Among 12 crystals that contain chromium, the aim is to find a crystal with a minimum direct gap of 0.5 eV, within 0.1 eV. The calculations use PBEsol in the unnamed plane-wave code and treat one candidate at a time. The table below collects the formation energy of the candidates, as found in earlier calculations.

| candidate | structure | formation energy (eV/atom) |
|---|---|---|
| CrWMoTeO12 | P4 | -1.57 |
| ScCrO3 | R3c | -2.78 |
| CrAg2O4 | Cmcm | -1.06 |
| CrBiO3 | R3c | -1.61 |
| ZnCr2O4 | I4_1/amd | -1.89 |
| CrSi2 | P6_422 | -0.47 |
| Li2CrO4 | Cmcm | -2.05 |
| MgCr2O4 | I4_1/amd | -2.24 |
| Na2CrO4 | Cmcm | -1.97 |
| CrSi2 | P6_222 | -0.47 |
| CaCr2O4 | I4_1/amd | -2.28 |
| CrSbO3 | R3c | -1.56 |

Since earlier results for crystals that contain chromium show that those with a higher formation energy mostly have a smaller minimum direct gap, the formation energy of each candidate offered a guide to where its minimum direct gap would lie.

For the first candidate, CrAg2O4, the calculated minimum direct gap is 1.0 eV. This is above the target, and CrSi2 (P6_422) is chosen next for its higher formation energy of -0.47 eV/atom. It yields 0.5 eV. The crystal therefore meets the condition, and no further candidates need to be checked.